### Adjusting pressure to set the lattice parameter a of Ga4Mo (Immm)

The question was at which pressure the lattice parameter a of Ga4Mo (Immm) reached 3.90 Å, within 0.01 Å. It was answered with PET-OMat-S calculations in UPET. Runs were available for 0, 2, 4 and 8 GPa, and only for these.

At 0 GPa, the starting point, the result was 3.94 Å. It is known that pressure usually shortens the lattice parameters. With the value too high, 2 GPa was chosen next and gave 3.90 Å. The result lay within the tolerance of the target, so no further runs were made.